We sought the biaxial strain in the (0001) plane at which the volume per atom of Si3Ge3N8 (P-6) reaches 11.16 Å³, within 0.03 Å³, using PBEsol calculations in VASP 6.6.1. Runs are available at -1.2, 0, +1.2 and +2.4 % and at no other settings.

At 0 %, the calculated value is 11.36 Å³. The value obtained so far is too high. Since stretching a crystal usually gives it more volume, the next run was made at -1.2 %, which gives 11.16 Å³. This meets the target within the tolerance, and the search is therefore complete.